A set electron affinity sought among sheets that contain hafnium

The question was which of 9 sheets that contain hafnium came to an electron affinity of 5.579 eV, within 0.050 eV. Candidates were calculated one after the other with rVV10 in the unnamed plane-wave code. Values of mean nearest-neighbour distance from earlier calculations, one per candidate:

<table>
<tr><th>candidate</th><th>form</th><th>mean nearest-neighbour distance (Å)</th></tr>
<tr><td>ZrHf2Se4S2</td><td>2 layers</td><td>2.629</td></tr>
<tr><td>HfTiGe2Te8</td><td>single layer</td><td>2.764</td></tr>
<tr><td>Zr2Hf3SeS9</td><td>2 layers</td><td>2.579</td></tr>
<tr><td>HfW2O8</td><td>2 layers</td><td>1.812</td></tr>
<tr><td>Hf2TiSe4S2</td><td>single layer</td><td>2.585</td></tr>
<tr><td>HfIn2Se3</td><td>single layer</td><td>2.794</td></tr>
<tr><td>HfTiSe2S2</td><td>single layer</td><td>2.527</td></tr>
<tr><td>HfSe2</td><td>2 layers</td><td>2.706</td></tr>
<tr><td>HfSn3S8</td><td>single layer</td><td>2.602</td></tr>
</table>

Previous results for sheets that contain hafnium had shown that the electron affinity was mostly smaller where the mean nearest-neighbour distance was larger. This was used to pick candidates.

First candidate: HfTiGe2Te8. Its electron affinity came out as 4.338 eV.

Below target, so the search went to HfTiSe2S2, whose mean nearest-neighbour distance of 2.527 Å is smaller. Result: 5.569 eV.

Its result lay within the tolerance, so this was the crystal looked for. The search ended after two runs.